## Finding the share of Pb replaced by Ta at which SiGe4Pb3 (P-43m) reaches a target density

Target: a density of 6.728 g/cm³ ± 0.040 g/cm³ for SiGe4Pb3 (P-43m). Runs with PET-OMat-S in UPET vary the share of Pb replaced by Ta until the target is met. Runs are possible only at 0, 33.3, 66.7 and 100 %.

The first run, at 66.7 %, gives 6.889 g/cm³. The value is too high. To learn which way it moves, we run at 33.3 % as well and obtain 6.726 g/cm³. With this result inside the tolerance, the search ends. It takes two runs in all. Between the runs, an interpolation puts exactly 6.728 g/cm³ at about 33.7 %.